# Target mean nearest-neighbour distance for AsI3 (R-3): search over pressure

Calculations with SevenNet-0+D3(BJ) in SevenNet are used to determine the pressure at which the mean nearest-neighbour distance of AsI3 (R-3) equals 2.700 Å, within 0.002 Å. Runs can be performed at 0, 1, 2 and 4 GPa, and at no other setting.

Run 1 is made at 0 GPa and gives 2.694 Å. The first run used the extreme setting at one end of the available range, and its value was already too low. Only settings on one side of it could therefore raise the value, and the next run used 1 GPa, which gave 2.700 Å. The deviation from the target is within the tolerance. The search therefore ends.